## Reaching a set minimum direct gap in Ga3AsP2 (Cc) by changing the biaxial strain in the (001) plane

Target: a minimum direct gap of 1.138 eV for Ga3AsP2 (Cc), with a tolerance of 0.005 eV. We vary the biaxial strain in the (001) plane and calculate each case with PBE in GPAW. Any run has to use one of -3, -2, -1 and 0 %. Settings in between are not available.

We start at 0 % and get 1.004 eV. The first run used a setting at the end of the range. Its result was too low. Only settings on one side remain. The next run uses −2 %. It gives 1.139 eV. The result matches 1.138 eV within the tolerance, which ends the search after two runs. An interpolation between the runs puts the exact target, 1.138 eV, near −1.99 %.